## The biaxial strain in the (0001) plane required for a prescribed in-plane stress in NbSbBr (P3m1)

For NbSbBr (P3m1), I determine with PBE+D3(BJ) calculations in GPAW the biaxial strain in the (0001) plane at which the in-plane stress comes to −1.76 GPa within 0.20 GPa. The settings available to me were -1, -0.5, +0.5 and +1 %, and I have no results in between.

I start at +1 % and obtain 1.55 GPa. At this point my result was too high. It is known that more stretching needs more tensile stress, so the next setting I chose was −0.5 %, and it yielded −0.90 GPa. From a linear estimate based on the last two runs, I expect the target near −1.03 %. I run the closest available setting, −1 %, and obtain −1.87 GPa. This is close enough to −1.76 GPa to meet the tolerance, and I stopped there.